Screening crystals of space group P2/m for a chosen formation energy

The question here is which of 13 crystals of space group P2/m has a formation energy of -2.056 eV/atom, within 0.100 eV/atom. We calculate the formation energy one candidate at a time with PBEsol in SIESTA.

We start from what earlier calculations tell us about the mean nearest-neighbour distance of each candidate:

```
candidate    mean nearest-neighbour distance (Å)
Ca4Li5Al3                                 3.0203
Al2RhRu                                   2.5615
Sr5SbP2O12                                1.9560
Ti3NbO8                                   1.9624
In6Co2CuAu3                               2.7228
Ru3WO8                                    1.9344
Ta3Mo                                     2.7723
NbW3O8                                    1.9776
Na2LiAs3S6                                2.5333
Cd6Te5Se                                  2.9318
TaVO5                                     1.8180
Si2GeSnO8                                 1.8315
BaSrPb4                                   3.1845
```

Earlier results for crystals of space group P2/m show that those with a larger mean nearest-neighbour distance mostly have a higher formation energy, and we use this to guide the choice.

Starting with Ru3WO8, the formation energy is -1.442 eV/atom.

The result exceeds the target. The next choice, TaVO5, has a smaller mean nearest-neighbour distance of 1.8180 Å and gives -2.617 eV/atom.

A straight line through the last two results puts the target at a mean nearest-neighbour distance of about 1.8736 Å. Of the crystals left, Si2GeSnO8 comes closest with 1.8315 Å, and it gives -2.114 eV/atom.

This is the one, so we stop the search here.